**On the choice of share of Al replaced by In for a given lattice parameter a of Al (fcc)**

At what share of Al replaced by In does Al (fcc) attain a lattice parameter a of 4.648 Å, to within 0.040 Å? Calculations with PBE in the unnamed code are used to answer this. Calculations are available only at the following settings: 0, 25, 75 and 100 %.

The search begins at 100 %, where the result is 4.795 Å.

The initial calculation was made at an extreme setting and produced a value above the target. This leaves only settings on one side, and the search proceeds to 75 %, for which the result is 4.643 Å. With this result inside the tolerance, the search is complete after two runs.